For SrRu2O6 (P-31m), the biaxial strain in the (0001) plane was sought at which the density equalled 5.37 g/cm³ to within 0.01 g/cm³. The runs used PBEsol in VASP 6.6.1. The workflow allowed runs at -4.5, -3, -1.5 and 0 % and at no other settings.

At 0 %, the first run gave 5.29 g/cm³. The current value was too low, and stretching a crystal usually lowers its density. Accordingly, -3 % was chosen as the next setting. Its run gave 5.37 g/cm³. The tolerance was met at this point, and the search ended.